The search covers 13 crystals of two elements, of which one with a Young's modulus of 40.21 GPa, to within 10.00 GPa, is required. Each candidate is calculated individually with PBE in VASP 6.6.1. Earlier calculations provide the volume per atom for every candidate, as given in the following table.

```
candidate  structure  volume per atom (Å³)
TiO2          P3_121                20.157
CuI         wurtzite                28.119
GeS        rock salt                20.016
ZrO2        fluorite                11.173
InP             R-3m                26.678
TiMo2         I4/mmm                15.850
Cu2S            Cmcm                16.897
MoO3       ReO3 type                13.924
RuTe2           Pa-3                22.473
NbW2            Fmmm                16.671
ScGa       CsCl type                18.945
CdF2        fluorite                13.799
TaCr            Cmmm                15.079
```

Earlier results for crystals of two elements show that those with a larger volume per atom mostly have a lower Young's modulus, and this guides the choice of candidates.

The first candidate is GeS, for which the Young's modulus comes out as 116.65 GPa.

To lower the result, the search moves to a larger volume per atom, selecting RuTe2 (22.473 Å³). The value obtained is 189.08 GPa.

With RuTe2, the result moves away from the target, in contrast to what the rule of thumb suggests. Since the volume per atom is clearly not decisive by itself, the search is continued. Since the value exceeds the target, the next candidate should have a larger volume per atom. The choice falls on CuI (28.119 Å³), which gives 39.76 GPa.

This identifies the crystal sought, and the search concludes after three runs.